The question is which of 12 crystals of space group Cm that contain silicon has a density of 11.145 g/cm³, within 0.300 g/cm³. The density is calculated for one candidate at a time with PBEsol in VASP.

The candidates are listed below with their mean atomic mass, which is known beforehand.

| candidate | mean atomic mass (u) |
|---|---|
| NaLiSi4N6 | 18.86 |
| Si2GeC3 | 27.47 |
| NiPdPt6Si8 | 97.52 |
| Si5SnC6 | 27.60 |
| VW2Si3 | 83.81 |
| Si5C3 | 22.06 |
| Si5GeC2 | 29.63 |
| Si7SnC4 | 30.28 |
| CaCu2SiSeS3 | 46.30 |
| CoNi4Pt3Si8 | 68.98 |
| Si11C | 26.75 |
| Hf6CoNi3Si6 | 92.15 |

In earlier results for crystals of space group Cm that contain silicon, the mean atomic mass and the density mostly rise together, a higher mean atomic mass corresponding to a higher density. This trend directs the search.

1. Si5SnC6 is calculated first and gives 4.093 g/cm³.
2. Being below the target, the result points to a crystal with a higher mean atomic mass. For Hf6CoNi3Si6, with 92.15 u, the calculation gives 10.320 g/cm³.
3. Since the value is too low, the search moves to a higher mean atomic mass and takes NiPdPt6Si8 (97.52 u), which yields 11.178 g/cm³.

This is the crystal that was looked for, and the search stops here.